# Finding the biaxial strain in the (0001) plane at which InSe (P6_3/mmc) reaches the wanted density

The question was what biaxial strain in the (0001) plane brings the density of InSe (P6_3/mmc) to 5.49 g/cm³, give or take 0.01 g/cm³. I searched for the answer with r2SCAN+D3(BJ) in VASP. The settings available to me are -2, -1, 0, +1 and +2 %, and nothing in between.

At 0 %, the first result was 5.42 g/cm³. The last result was too low, and since stretching a crystal usually lowers its density, -2 % was the sensible next setting. That run gave 5.57 g/cm³. The last two runs, joined by a straight line, point to about -0.9 %. I went with -1 %, the closest I could do, which gave 5.49 g/cm³. This is close enough to 5.49 g/cm³, and the search ended with that run.